Target: a density of 5.67 g/cm³ for Ti3Co2NiSi3 (Amm2), within 0.01 g/cm³. The setting varied is biaxial strain in the (001) plane, and each run uses SevenNet-l3i5 in SevenNet. The choice of setting is confined to 0, +0.75, +1.5 and +2.25 %.

First run: 5.72 g/cm³ at 0 %.

Current value: too high. As stretching a crystal usually lowers its density, the search turns to +0.75 %, which returns 5.68 g/cm³. That meets the target of 5.67 g/cm³ within the tolerance, and the search stops after two runs.